We looked for a crystal with a maximum instantaneous d-shell moment of 1.35 μB, within 0.05 μB, among 10 crystals that contain aluminium. Each candidate was calculated in turn with PBEsol+DMFT in w2dynamics 1.1.5 on the bands of Quantum ESPRESSO 7.5. The calculations started from structures that had already been relaxed with r2SCAN. The calculations assume a paramagnet at 600 K. For each candidate, the maximum lasting d-shell moment was available from previous calculations, as the table shows.

```
candidate,structure,max. lasting moment of a d shell (μB)
Al3GaFe2,C2,0.1
V2AlN,P6_3/mmc,0.2
Al3Fe4,I4/mmm,1.6
Al4CoIr2,R-3m,0.3
ZrHfTiAlN,Amm2,0.1
ZnAlFe2Co4,P4/nmm,2.5
V2Al,I4/mmm,0.3
ZrAlNi2,P6_3/mmc,0.0
YAl2Ni,P4/mmm,0.1
Al3NiRh2,P-3m1,0.1
```

Previous results had indicated that, among crystals that contain aluminium, a larger maximum lasting d-shell moment usually meant a larger maximum instantaneous d-shell moment, and candidates were chosen with this in view. Starting with Al3Fe4, the calculation gave 2.21 μB. Since the result was too high, the search moved to Al4CoIr2, a crystal with a smaller maximum lasting d-shell moment of 0.3 μB. Its value was 1.38 μB. This result met the target of 1.35 μB within the tolerance, so the crystal sought had been identified after two runs.